HfTi3O8 (Cmmm) and its volume per atom: a scan of biaxial strain in the (100) plane

The volume per atom of HfTi3O8 (Cmmm) is calculated at several values of biaxial strain in the (100) plane with PBEsol in GPAW, until it reaches 11.451 Å³ to within 0.050 Å³. The settings open to calculation are limited to -3, -1.5, 0, +1.5 and +3 %.

A first run at 0 % yields 10.917 Å³. At this stage the result is too low. It is known that stretching a crystal usually gives it more volume, so the search moved to +3 %, which gave 11.442 Å³. As this is within the tolerance around the target, the search ends.